I look for an effective hole mass of 0.597 mₑ, within 0.010 mₑ, among 10 crystals that contain boron. The calculations are done with r2SCAN+rVV10 in VASP, one crystal at a time. For the structures I relied on a prior relaxation with PBEsol, a separate method from the one behind these numbers.

Earlier calculations give me the band gap for each candidate, as follows.

| candidate | structure | band gap (eV) |
|---|---|---|
| B2PN | Cm | 1.30 |
| BP | wurtzite | 1.12 |
| BN | wurtzite | 5.65 |
| B4P3N | Cm | 0.48 |
| B4PN3 | Cm | 1.47 |
| ScBN2 | Pmn2_1 | 1.12 |
| InBN2 | Pmn2_1 | 1.44 |
| Al2GaBAs4 | P-42m | 0.75 |
| YSc3B2N6 | Cm | 2.40 |
| GaInB2N4 | P3m1 | 0.83 |

Earlier results for crystals that contain boron show that those with a larger band gap mostly have a larger effective hole mass. I use this to guide my choice. For YSc3B2N6, the first candidate, I find 1.496 mₑ. That is too high, so I turn to a crystal with a smaller band gap: B4P3N, at 0.48 eV. It gives 0.344 mₑ. Drawing a straight line through the two latest points, I expect the target at a band gap of about 0.90 eV. I take GaInB2N4, at 0.83 eV, the nearest one left, and obtain 0.590 mₑ. This is close enough to the target of 0.597 mₑ, so I stop here with this crystal after three runs.